# Finding the share of Se replaced by S that gives Sb2TeSe2 (R3m) a chosen volume per atom

At which share of Se replaced by S does the volume per atom of Sb2TeSe2 (R3m) reach 28.026 Å³, to within 0.100 Å³? Calculations with PET-OMat-S+D3(BJ) in UPET answer this. Calculations are limited to 0, 25, 50, 75 and 100 %.

At 100 %, the first calculation gives 26.106 Å³. 50 % comes next and gives 27.076 Å³. The opening run, made at the end of the range, came out too low, which left only one direction to search.

A straight line through the two latest points meets the target at roughly 1 %. Next is 0 %, the nearest available, giving 28.007 Å³. The result is within the tolerance. The search is complete after three runs.